Which of 12 crystals of space group Pm has a density of 4.416 g/cm³, to within 0.100 g/cm³? We calculate the density for one candidate at a time, using PBE+D3(BJ) in CP2K. The mean atomic mass is already known for all the candidates. It is listed below.

| candidate | mean atomic mass (u) |
|---|---|
| AlB7P2N6 | 15.54 |
| Ge5Sn2C5 | 55.05 |
| CuAg5Ge2 | 93.52 |
| Ba2SrPbI2Cl2F4 | 80.85 |
| HgPb3Se4 | 142.26 |
| Al4SbAs2P | 51.31 |
| Si5GeSnC5 | 32.65 |
| SiGeSn2O8 | 38.84 |
| Bi4S4I3Cl | 115.03 |
| Sn4Te3S5 | 84.83 |
| AlGa3C2O2 | 36.52 |
| GeSn5N8 | 55.59 |

We can use earlier results for crystals of space group Pm here: those with a higher mean atomic mass mostly have a higher density, so this guides the choice. We begin with AlB7P2N6, which gives a density of 2.195 g/cm³. That falls short of the target, so we choose a candidate with a higher mean atomic mass, namely GeSn5N8 at 55.59 u. The calculation gives 5.776 g/cm³. Using a linear estimate from the last two results, the target should lie at a mean atomic mass of about 40.38 u. The nearest candidate left is SiGeSn2O8, at 38.84 u, which gives 6.070 g/cm³. This time the rule of thumb fails: SiGeSn2O8 is further from the target than before. So mean atomic mass is not all that counts, and we keep going. We are above the target, so we go to Si5GeSnC5, whose mean atomic mass is lower at 32.65 u. This gives 4.381 g/cm³. That is close enough to the target of 4.416 g/cm³, so the search ends with this crystal.